**The estimated Vickers hardness of crystals that contain arsenic: a targeted search**

Among 11 crystals that contain arsenic, a crystal is sought whose estimated Vickers hardness equals 6.0 GPa to within 0.1 GPa. Candidates are calculated one after the other with MACE-MPA-0 in MACE. For each candidate, the formation energy has been obtained in earlier calculations. These values are as follows.

```
candidate       structure  formation energy (eV/atom)
Al3Ga3As2P4            Cm                      −0.488
Al2Ga2In2SbAs5         C2                      −0.295
In2BAsP2             Imm2                      −0.039
AlGa3SbAs3             Cm                      −0.317
Al8SbAs4PN2          Fmm2                      −0.456
GaIn2SbAs2          I-4m2                      −0.199
Al3BAs2P2            Pmm2                      −0.312
Al3In2Sb4As          Imm2                      −0.172
Ga5SbAs4              R3m                      −0.292
Al2Ga4As5N           P3m1                      −0.271
Ga3SbAs2             P3m1                      −0.257
```

Among crystals that contain arsenic, a higher formation energy has mostly gone with a lower estimated Vickers hardness in earlier results, and the search makes use of this.

The first crystal calculated is Al3In2Sb4As, with the result 3.4 GPa. As the value falls short of the target, the next candidate is chosen with a lower formation energy. This is Al3Ga3As2P4 (−0.488 eV/atom), which yields 6.0 GPa. Having reached the target after two runs, the search ends with this crystal.